W4Se5S3 (P3m1): biaxial strain in the (0001) plane needed for a given minimum direct gap

Target: minimum direct gap of 1.133 eV for W4Se5S3 (P3m1), within 0.030 eV. Setting to vary: biaxial strain in the (0001) plane. Calculations with PBE+D3(BJ) in GPAW. Settings are limited to -2, -1, 0, +1 and +2 %. Other values cannot be run.

Started at 0 %. Result: 1.262 eV. Too high. One run does not show which way to go. Second run at +1 %: 1.126 eV. This is within the tolerance of the target. The search ends. For exactly 1.133 eV, interpolation gives about +0.95 %.